A target minimum direct gap for LuYAl2O6 (P-3m1): search over the biaxial strain in the (0001) plane

The task is set for LuYAl2O6 (P-3m1). At which biaxial strain in the (0001) plane does its minimum direct gap come to 4.019 eV, within 0.020 eV? Calculations with PBEsol in VASP 6.6.1 are used to answer this. No settings other than -3.6, -2.4, -1.2 and 0 % can be used for the runs.

A first run at 0 % gives 3.985 eV. Too low a value was returned by the first run. That run had been made at an extreme setting. For this reason the remaining candidates all lie on one side, and −2.4 % is taken next. The result is 4.152 eV. The results at −2.4 % and 0 % lie on either side of the target. A run at −1.2 %, between the two, gives 4.067 eV. Between −1.2 % and 0 %, no further settings are available. The target of 4.019 eV falls between their results, but neither is within the tolerance. The closer value, 3.985 eV, is given by 0 %. By a straight line between the two results, the target would be reached at about −0.5 %.